The question here is at which strain along [11-20] under uniaxial stress the transverse strain of NbMoS4 (P-6m2) reaches 0.196 %, within 0.030 %. It is answered with GFN1-xTB calculations in tblite 0.8.0. Calculations for this entry are available only at -1.5, -0.75, +0.75 and +1.5 %.

The search begins at +1.5 %, where the result is −0.289 %. Given that a crystal that is stretched in one direction usually shrinks across it, a result that is too low calls for a move toward −0.75 %. The run there gives 0.137 %.

The last step went the right way but not far enough, so the next run is at −1.5 %, further on, and gives 0.283 %. Between the neighbouring settings −1.5 % and −0.75 % the result passes the target of 0.196 %, but neither of them lands within the tolerance. The best available is −0.75 %, which gives 0.137 %, and a straight line drawn between the two results meets the target at about −1.05 %.

The following table gathers all of these runs in the order in which they were carried out.

| strain (%) | transverse strain (%) |
|---|---|
| 1.5 | −0.289 |
| −0.75 | 0.137 |
| −1.5 | 0.283 |